We seek the biaxial strain in the (100) plane for which the calculated mean nearest-neighbour distance of GaCuAsCl (I2_12_12_1) equals 2.402 Å within 0.001 Å. All runs use PBE in VASP. Only the settings -2.4, -1.6, -0.8 and 0 % can be computed.

A first calculation at 0 % gives 2.419 Å. Result so far: too high. Physical basis for the next step: stretching a crystal usually moves its atoms apart. Next setting: -0.8 %, giving 2.413 Å.

A straight line through the last two runs reaches the target at about -2.27 %. The nearest available setting is -2.4 %, which gives 2.402 Å. This agrees with the target of 2.402 Å to within the tolerance, which ends the search after three runs.